**Finding a crystal with a chosen Debye temperature among crystals that contain calcium**

The task is to find, among 13 crystals that contain calcium, a crystal with a Debye temperature of 201.7 K, to within 10.0 K. Each candidate is calculated separately with PBEsol in VASP. The mean atomic mass of every candidate is known beforehand and is shown below.

| candidate | structure | mean atomic mass (u) |
|---|---|---|
| CaO | rock salt | 28.0 |
| Ca3GeP | Pm-3m | 44.8 |
| Ca3MgSe4 | Pm-3m | 57.6 |
| CaIn | CsCl type | 77.4 |
| Ca3AsI3 | Pm-3m | 82.3 |
| K2CaMgF6 | Fm-3m | 25.7 |
| CaAuBi | half-Heusler | 148.7 |
| Ca3ZnSe4 | Pm-3m | 62.7 |
| CaY2Te3Se | Pm | 97.1 |
| CaIn3 | Cu3Au type | 96.1 |
| CaZnO2 | I4_1/amd | 34.4 |
| Ca12Si3SnO4 | Im-3m | 37.4 |
| CaMg2SbAs | P-3m1 | 57.1 |

Among crystals that contain calcium, a higher mean atomic mass has mostly gone with a lower Debye temperature in earlier results. This helps us decide which candidate to try.

We start the search with Ca3MgSe4 and obtain 342.1 K. Too high. To bring the value down, we move to a higher mean atomic mass. The next candidate is CaIn3 with 96.1 u, and it gives 219.1 K. The last two results define a straight line. It reaches the target at a mean atomic mass of roughly 101.5 u, so we take CaY2Te3Se, with 97.1 u. The result is 227.1 K. The result for CaY2Te3Se moved away from the target, against the rule of thumb. So the mean atomic mass is not all that matters. The search goes on. We are above the target, so the next crystal should have a higher mean atomic mass. CaAuBi fits, with 148.7 u, and gives 195.3 K. The result lies within the tolerance, so we have found the crystal we wanted after four runs.